The question is which strain along [1-100] under uniaxial stress brings the band gap of WSeS (P-3m1) to 1.29 eV, within 0.02 eV. Calculations with GFN1-xTB in tblite answer it. Runs are possible only at -1.2, 0, +1.2 and +2.4 %.

Starting at +1.2 % yields 1.07 eV. That is too low. The direction is not yet clear, so a second run follows at +2.4 %. It gives 0.96 eV. Fitting a straight line to the last two points puts the target at about -1.2 %. The run at -1.2 %, the nearest option, gives 1.30 eV. This is within the tolerance. The search ends.

All runs appear below in the order in which they were made.

```
strain (%)  band gap (eV)
1.2                  1.07
2.4                  0.96
-1.2                 1.30
```